**Finding a target transverse speed of sound among crystals that contain lutetium**

Among 11 crystals that contain lutetium, we looked for one with a transverse speed of sound of 1.99 km/s, within 0.05 km/s. The transverse speed of sound was calculated with PBEsol in the unnamed plane-wave code, candidate by candidate.

For each candidate, the mean atomic mass was known in advance. The table gives it.

| candidate | mean atomic mass (u) |
|---|---|
| LuNi2 (cubic Laves) | 97.5 |
| Lu2Sn2O7 (Fd-3m) | 63.6 |
| Lu2Se3 (Immm) | 117.4 |
| LuTaO4 (P2_1) | 70.0 |
| LuGaO3 (P6_3cm) | 58.5 |
| LuScAs2O8 (I-4m2) | 41.5 |
| LuSc2F9 (Cmmm) | 36.3 |
| Lu6AlGaO12 (R-3) | 66.9 |
| Lu2O3 (P-4m2) | 79.6 |
| Lu3YO6 (Pm) | 71.0 |
| LuTaN2 (P6_3/mmc) | 96.0 |

The choice followed earlier results for crystals that contain lutetium. In these, the transverse speed of sound was mostly lower where the mean atomic mass was higher. The search began with LuTaN2, which gave 3.73 km/s. The result was above the target. We chose Lu2Se3, whose mean atomic mass was higher at 117.4 u. It gave 2.01 km/s. That was within the tolerance, so this crystal was the one sought. No more crystals were tried.